# A wanted band gap among crystals of space group C2

Among 13 crystals of space group C2, which one comes to a band gap of 1.34 eV, within 0.20 eV? To find out, r2SCAN calculations are run in VASP, one crystal at a time. The crystal structures were relaxed beforehand with PBE, a different method from the one used for these values.

For every candidate the mean atomic mass is known in advance. It is given in the table below.

| candidate | mean atomic mass (u) |
|---|---|
| Ca2WMoO8 | 41 |
| GeTe4C | 99 |
| Au2AsPO8 | 52 |
| ScTaGePb3 | 153 |
| Mg2Se3C2O3 | 36 |
| LaTa2AlSe8 | 97 |
| YInSi2O7 | 34 |
| ZnAl2P2I2 | 62 |
| MgHg3Ge2Se8 | 100 |
| Sc3Ga2InN6 | 39 |
| YScTa2O8 | 52 |
| LuScGe2O7 | 43 |
| Li4TaSbO6 | 36 |

For crystals of space group C2, earlier results suggest that mean atomic mass and band gap move in opposite directions: a higher mean atomic mass usually means a smaller band gap. This is how the candidates are chosen. The search begins with Mg2Se3C2O3, whose band gap is 2.44 eV. Above the target. Next is ZnAl2P2I2, with a mean atomic mass of 62 u, which is higher. The calculation gives 1.33 eV. That matches the target 1.34 eV within the tolerance, and the search ends after two runs.